## Control of the band gap of Sr2TlAsI2 (P-6m2) by biaxial strain in the (0001) plane

The target is a band gap of 0.37 eV ± 0.01 eV for Sr2TlAsI2 (P-6m2). The required biaxial strain in the (0001) plane is found from PBE runs in CP2K. The accessible settings are restricted to 0, +0.75, +1.5 and +2.25 %.

Starting at 0 % gives 0.30 eV. The first run, at an extreme setting, gave a value too low, so only settings on one side remain. +0.75 % is next and gives 0.35 eV. The direction is right, the step too small. At +2.25 %, further on, the result is 0.45 eV. Bracketed by +0.75 % and +2.25 %, the target calls for a run at +1.5 %, which yields 0.40 eV. The neighbouring settings +0.75 % and +1.5 % bracket the target of 0.37 eV, but neither result is within tolerance. The closest is +0.75 %, with 0.35 eV. Linear interpolation between the two reaches the target at about +1.05 %.